Search for the share of Mo replaced by Nb that brings the lattice parameter b of Mo2SeS3 (single layer) to 5.606 Å, within 0.010 Å. The values are calculated with PBEsol in GPAW. The set of possible settings is fixed. It consists of 0, 25, 50, 75 and 100 %.

The search begins at 25 %, with a result of 5.582 Å. A second run is needed to find the direction, since the value is too low. At 0 % it gives 5.487 Å. The step went the wrong way. At 50 %, on the opposite side, the value is 5.648 Å. The target of 5.606 Å sits between two neighbouring settings, 25 % and 50 %. Neither result is within the tolerance. The best available choice is 25 %, which gives 5.582 Å. A linear estimate places the target at about 34 %.

The table lists all runs described above, in the order they were made.

| share replaced (%) | b (Å) |
|---|---|
| 25 | 5.582 |
| 0 | 5.487 |
| 50 | 5.648 |